The aim of this series of runs is to find the pressure at which the lattice parameter a of Se2C (P4_2/mnm) reaches 5.0806 Å, within 0.0400 Å. Each run is an HSE06+D3 calculation in VASP 6.6.1. Calculations in this data set can be run only at 0, 1, 2 and 3 GPa, and no intermediate settings are available.

The search begins at 0 GPa, where the result is 5.8209 Å.

The value so far was too high, and since pressure usually shortens the lattice parameters, the search moved to 1 GPa, which gave 5.3770 Å.

From a straight line through the previous two points, the target should lie at about 1.7 GPa. The run at 2 GPa, the closest setting available, returns 5.2059 Å.

According to a linear estimate based on the last two runs, the target is reached at about 2.7 GPa. The nearest available setting is 3 GPa, where the result is 5.0952 Å.

As this lies within the tolerance of the target, the search ended at this point.

All of the runs discussed so far are collected in the following table, in the order in which they were made.

```
pressure (GPa)   a (Å)
0               5.8209
1               5.3770
2               5.2059
3               5.0952
```